The goal is a mean nearest-neighbour distance of 2.183 Å for SrSnO3 (Imma), give or take 0.001 Å. The question is what biaxial strain in the (001) plane gets there. We use PBE calculations in VASP 6.6.1 to find out. Runs were possible at a fixed set of settings only. These were -1.5, -0.75, 0, +0.75 and +1.5 %.

At 0 %, the calculation gives 2.173 Å. The current value is too low. Here the physics helps, since stretching a crystal usually moves its atoms apart. The next setting is therefore +0.75 %. It gives 2.178 Å. Draw a straight line through the last two points. It reaches the target near +1.50 %. At +1.5 %, the nearest option, the result is 2.183 Å. The target is reached at +1.5 %, where the result is 2.183 Å.